Identifying a crystal with a chosen density among crystals that contain oxygen

Which of 13 crystals that contain oxygen has a density of 6.4 g/cm³, within 0.1 g/cm³? We calculate the density one candidate at a time with r2SCAN in the unnamed code. The mean atomic mass of each candidate is already known and listed below.

```
candidate,mean atomic mass (u)
HfSiO4 (C2/m),45
HfSiO4 (I4_1/amd),45
NiO (rock salt),37
V2O5 (Cmmm),26
HfCdO3 (cubic perovskite),68
SnO2 (R3m),50
V2O5 (P2_1/m),26
SrTiO3 (I4/mcm),37
SiO2 (P6_222),20
CsOH (Cmc2_1),50
Ti3SiO8 (Cmmm),25
Zn3SO2 (I-4m2),43
La2O3 (P-3m1),65
```

Prior data on crystals that contain oxygen link a higher mean atomic mass with a higher density in most cases. This relation directs the search. For V2O5 (P2_1/m), the first candidate, the density comes out as 3.7 g/cm³. The result falls short of the target. We turn to SnO2, whose mean atomic mass is higher at 50 u, and obtain 6.4 g/cm³. With the target of 6.4 g/cm³ met, this crystal is the one sought, found after two runs.